**Search for a target band gap among crystals that contain aluminium**

To find which of 11 crystals that contain aluminium has a band gap of 2.597 eV within 0.200 eV, candidates are calculated singly with PBE0@PBE in GPAW. All calculations use crystal structures relaxed previously with PBEsol. Known values of the mean atomic mass for all candidates are given below.

```
candidate       structure  mean atomic mass (u)
Zn2Al3InO8           R-3m                 32.47
AlGa2InSe6             Cm                 75.51
AlAs          zinc blende                 50.95
YAl4Ga4InN10           Pm                 36.53
MgAlGaO4             Imma                 26.43
AlBiO4                I-4                 49.99
AlGa3In2P6           P3m1                 54.30
LaLuAl2O6           I-42m                 46.38
GaAlSb2             P-4m2                 85.06
AlBP2               P-4m2                 24.93
Al3InAs4               Pm                 61.93
```

Among crystals that contain aluminium, a higher mean atomic mass has mostly gone with a smaller band gap in earlier results. The search uses this to pick the next candidate. The search starts with LaLuAl2O6, which gives 6.330 eV. Too high, so the search moves to a higher mean atomic mass. AlGa2InSe6, with 75.51 u, gives 1.570 eV. With the value too low, the next candidate is AlGa3In2P6, with a lower mean atomic mass (54.30 u). It yields 2.300 eV. A straight line through the last two points suggests a mean atomic mass of about 45.67 u, so AlBiO4, with 49.99 u, is next. It gives 3.960 eV. A straight line through the last two results puts the target at a mean atomic mass of about 53.53 u. AlAs comes nearest among those left, at 50.95 u, and gives 2.719 eV. The crystal matches the target of 2.597 eV. The search ends after five runs.